### Which of the crystals of space group P4/mbm has the wanted density?

We search 8 crystals of space group P4/mbm for a density of 11.37 g/cm³, within 0.40 g/cm³, calculating one candidate at a time with PBEsol in the unnamed code. The table lists the mean atomic mass of each candidate, which we already know.

| candidate | mean atomic mass (u) |
|---|---|
| LiTaO3 | 47.18 |
| AlPt3 | 153.06 |
| Zr3Si2 | 65.97 |
| Hf3Si2 | 118.33 |
| YB2C2 | 26.91 |
| V2Ga5 | 64.36 |
| CsSnI3 | 126.46 |
| W3Si2 | 121.54 |

Earlier results for crystals of space group P4/mbm show that those with a higher mean atomic mass mostly have a higher density. We use this to guide the choice. First we calculate LiTaO3, which gives a density of 6.94 g/cm³. The result falls short, so we pick Zr3Si2, whose mean atomic mass is higher at 65.97 u. We obtain 6.02 g/cm³. Zr3Si2 goes the wrong way. The rule of thumb fails here, and other factors besides the mean atomic mass matter. Since the value lies below the target, we move to a higher mean atomic mass and take Hf3Si2, at 118.33 u. It yields 11.19 g/cm³. With this crystal the search is complete after three runs, since it is the one we are looking for.